### Which of the films that contain palladium has the wanted work function

Using PBEsol in GPAW, we calculate the work function of 10 films that contain palladium one by one until one reaches 4.71 eV, within 0.02 eV. The following table collects the mean nearest-neighbour distance of the candidates from earlier calculations.

```json
[
  {"candidate": "AuPdSn2(11-20)", "crystal structure": "P-3m1", "film": "4.2 Å", "mean nearest-neighbour distance (Å)": 2.6865},
  {"candidate": "FePd3(111)", "crystal structure": "Cu3Au type", "film": "6.6 Å", "mean nearest-neighbour distance (Å)": 2.6518},
  {"candidate": "GaPd2(001)", "crystal structure": "Pnma", "film": "7.8 Å", "mean nearest-neighbour distance (Å)": 2.5142},
  {"candidate": "PdSe2(010)", "crystal structure": "Pa-3", "film": "9.4 Å", "mean nearest-neighbour distance (Å)": 2.4523},
  {"candidate": "Co4AgPd(110)", "crystal structure": "–", "film": "7 Å, Ag at the surface", "mean nearest-neighbour distance (Å)": 2.3996},
  {"candidate": "PdTe(10-10)", "crystal structure": "NiAs type", "film": "3.6 Å", "mean nearest-neighbour distance (Å)": 2.6810},
  {"candidate": "PdF4(110)", "crystal structure": "I4_1md", "film": "9.3 Å", "mean nearest-neighbour distance (Å)": 1.8920},
  {"candidate": "PdPtSe2S2(001)", "crystal structure": "P2_1/c", "film": "8.4 Å", "mean nearest-neighbour distance (Å)": 2.2776},
  {"candidate": "Ni3Pd2(001)", "crystal structure": "Immm", "film": "13.3 Å", "mean nearest-neighbour distance (Å)": 2.4614},
  {"candidate": "PdSeS(010)", "crystal structure": "P2_1/c", "film": "8.6 Å", "mean nearest-neighbour distance (Å)": 2.2644}
]
```

Within films that contain palladium, the work function has mostly been smaller where the mean nearest-neighbour distance is larger, according to earlier results. This rule, limited to films that contain palladium, steers the choice of candidates.

We begin with PdF4(110). Its work function comes out as 8.55 eV. Since the result lies above the target, we turn to a crystal with a larger mean nearest-neighbour distance. This is AuPdSn2(11-20), at 2.6865 Å, and it gives 4.42 eV. A linear estimate from the last two results places the target near a mean nearest-neighbour distance of 2.6307 Å. The closest remaining candidate is FePd3(111), at 2.6518 Å. It gives 5.12 eV. Because this is too high, we try PdTe(10-10), which has a larger mean nearest-neighbour distance (2.6810 Å), and obtain 4.68 eV. After four runs, the search ends without a match. The results so far and the rule that guided the search place the wanted crystal at a mean nearest-neighbour distance between 2.6518 Å and 2.6810 Å, yet none of the untried candidates falls in that range. The closest result was that of PdTe(10-10), at 4.68 eV.